## Finding the strain along [0001] under uniaxial stress that gives Ti5Ge3 (P6_3/mcm) the wanted density of states near the Fermi level

In this exercise, the strain along [0001] under uniaxial stress is varied until the density of states near the Fermi level of Ti5Ge3 (P6_3/mcm) lies within 0.006 states/eV per atom of 0.718 states/eV per atom. The density of states near the Fermi level is calculated with PBEsol in VASP. For this exercise, the available settings are limited to -3, -1.5, 0, +1.5 and +3 %.

The search begins at 0 %, which gives 0.730 states/eV per atom. This is too high, and a single run does not show which way to go, so a second run is made at −3 %. It gives 0.679 states/eV per atom. The runs at −3 % and 0 % bracket the target. Between them, at −1.5 %, the result is 0.702 states/eV per atom. Since 0.718 states/eV per atom lies between the results for the adjacent settings −1.5 % and 0 %, and neither is within the tolerance, no available setting fits. The best we can report is 0 %, giving 0.730 states/eV per atom. Linear interpolation between the two suggests about −0.6 %.

All the runs from this section are collected in the following table, in the order they were carried out.

| strain (%) | DOS within 0.4 eV of the Fermi level (states/eV per atom) |
|---|---|
| 0 | 0.730 |
| −3 | 0.679 |
| −1.5 | 0.702 |